# Matching a required change in volume per atom within a set of chlorine-doped crystals

Using r2SCAN in the unnamed plane-wave code, the change in volume per atom is calculated for one candidate after another, in order to find which of 14 chlorine-doped crystals reaches −0.800 % within 0.080 %.

For each candidate, the distance to the site's neighbours has already been calculated. The values are as follows.

| candidate | crystal structure | defect | mean distance to neighbours (Å) |
|---|---|---|---|
| Hf2CN | C2/m | Cl-doped, cell of 32 atoms | 2.5323 |
| CaCu2O3 | Pmmn | Cl-doped, cell of 48 atoms | 2.1254 |
| ZnCd5Se2S4 | Cm | Cl-doped, cell of 24 atoms | 2.7547 |
| ThGeTe | I4/mmm | Cl-doped, cell of 30 atoms | 3.5103 |
| Mg2Cd3Se4S | Imm2 | Cl-doped, cell of 30 atoms | 2.7691 |
| MgZnSe2 | P3m1 | Cl-doped, cell of 36 atoms | 2.6969 |
| In2Ag2Se3S | C2 | Cl-doped, cell of 32 atoms | 2.8687 |
| GaAgSe2 | I-42d | Cl-doped, cell of 32 atoms | 2.7428 |
| Ba3SrTa2O9 | P6_3/m | Cl-doped, cell of 30 atoms | 3.0640 |
| LaMo6S8 | R-3 | Cl-doped, cell of 30 atoms | 2.5979 |
| TiTa3C4 | Pm-3m | Cl-doped, cell of 32 atoms | 2.4890 |
| CsAg3S2 | C2/m | Cl-doped, cell of 36 atoms | 2.9701 |
| Zn2CdS3 | I-4m2 | Cl-doped, cell of 30 atoms | 2.6420 |
| InCuSe2 | I-42d | Cl-doped, cell of 32 atoms | 2.8219 |

The choice is guided by earlier results for chlorine-doped crystals: where the distance to the site's neighbours is larger, the change in volume per atom mostly takes a smaller value. The first crystal calculated is Cl-doped LaMo6S8, with a result of 1.034 %. As the value exceeds the target, the next candidate should have a larger distance to the site's neighbours. This is Cl-doped Ba3SrTa2O9, at 3.0640 Å, which gives 2.547 %. The result for Cl-doped Ba3SrTa2O9 moved away from the target, contrary to the rule of thumb. The distance to the site's neighbours is therefore not all that determines the result. The search continues. To lower the result, the search moves to a larger distance to the site's neighbours: Cl-doped ThGeTe, with 3.5103 Å, gives −0.798 %. As this agrees with the target value of −0.800 % within the tolerance, this crystal is the one sought.